This search looks for the biaxial strain in the (001) plane that gives NbAs (I4_1md) a volume per atom of 17.538 Å³, within 0.040 Å³. Each run is a calculation with PBE in VASP. The calculations could be run only at -2.4, -1.2, 0, +1.2 and +2.4 %.

The first run, at 0 %, gives 17.734 Å³. The value stands too high at this point. Because stretching a crystal usually gives it more volume, the right move is clear. The search goes to -2.4 %. There it finds 17.337 Å³.

The last two runs define a straight line. It hits the target at roughly -1.2 %. At -1.2 %, the nearest setting, the value is 17.520 Å³. It lies within the tolerance of the target. No further run is needed.